Using UPET with PET-OMat-S, the workflow calculates the maximum zone-centre phonon frequency without LO shift of 13 crystals of space group P-43m one by one until it finds a value of 827.36 cm⁻¹, within 30.00 cm⁻¹. The table below lists the volume per atom of each candidate, as known from earlier calculations.

```
candidate  volume per atom (Å³)
Mg3Zn3P4                   20.0
In3BP4                     21.9
Cu4HN                      10.9
Ta4GeC3                    16.4
Ge3C5                      10.3
Si3Bi4                     32.4
ZrHf3O8                    11.1
ZnCd3Te4                   34.6
Ga3InN4                    12.8
Si3C5                       9.3
InB3N4                      8.2
Sn5C3                      21.0
Li4BrN                     20.7
```

In earlier results for crystals of space group P-43m, crystals whose volume per atom is larger mostly have a maximum zone-centre phonon frequency without LO shift that is lower, which serves as a guide for the selection.

For InB3N4, the first crystal calculated, the maximum zone-centre phonon frequency without LO shift is 951.56 cm⁻¹. This is too high, so the next candidate should have a larger volume per atom. The choice is ZrHf3O8, whose volume per atom is 11.1 Å³, and it gives 711.75 cm⁻¹. A straight line through the last two results puts the target at a volume per atom of about 9.7 Å³. Of the remaining candidates, Si3C5 comes closest with 9.3 Å³, and it gives 877.20 cm⁻¹. A linear estimate based on the last two results points to a volume per atom of about 9.8 Å³, so Ge3C5, whose volume per atom of 10.3 Å³ is nearest among those left, is calculated next. It gives 839.27 cm⁻¹. This crystal is therefore the one the search was looking for, and the search ends after four runs.